This section searches 12 crystals that contain carbon for a crystal with a band gap of 0.8 eV, to within 0.1 eV. Each candidate in turn is calculated in VASP with G0W0@PBEsol. Before these calculations, all structures were relaxed with PBE.

The following table gives the mean atomic mass, known already, for all candidates.

```json
[
  {"candidate": "SiPbC2 (P6_3mc)", "mean atomic mass (u)": 64.83},
  {"candidate": "ZrSiC2 (R3m)", "mean atomic mass (u)": 35.83},
  {"candidate": "NbTlC2 (P6_3mc)", "mean atomic mass (u)": 80.33},
  {"candidate": "SiGePb2C4 (P3m1)", "mean atomic mass (u)": 70.39},
  {"candidate": "MgAl2C2 (P-3m1)", "mean atomic mass (u)": 20.46},
  {"candidate": "SnC (P6_3mc)", "mean atomic mass (u)": 65.36},
  {"candidate": "K2PtC2 (P-3m1)", "mean atomic mass (u)": 59.46},
  {"candidate": "SnC (zinc blende)", "mean atomic mass (u)": 65.36},
  {"candidate": "Si5SnC6 (R3)", "mean atomic mass (u)": 27.60},
  {"candidate": "SiC (wurtzite)", "mean atomic mass (u)": 20.05},
  {"candidate": "SnC7 (P-43m)", "mean atomic mass (u)": 25.35},
  {"candidate": "Si2CO6 (C2)", "mean atomic mass (u)": 18.24}
]
```

Among crystals that contain carbon, a higher mean atomic mass has mostly gone together with a smaller band gap in earlier results, and the search makes use of this.

The search starts with SnC (zinc blende). Its band gap is 1.1 eV.

Above the target as it is, this result calls for a crystal with a higher mean atomic mass. The choice falls on SiGePb2C4, with 70.39 u, which gives 0.8 eV.

With this result inside the tolerance, the search among the crystals stops here.